Runs with CHGNet 0.3.0 in the chgnet package are used to find the biaxial strain in its plane that brings the mean nearest-neighbour distance of Nb2TeSe3 (single layer) to 2.6571 Å, within 0.0008 Å. The choice is limited to 0, +1, +2 and +3 %, since runs are possible only there.

At 0 %, the first run gives 2.6424 Å. +2 % comes next and gives 2.6526 Å. It was chosen because the value so far is too low and stretching a crystal usually moves its atoms apart.

Through the last two results, a straight line meets the target at about +2.9 %, so the next run is at +3 %. It gives 2.6575 Å. That is close enough to 2.6571 Å. The search needed three runs in all.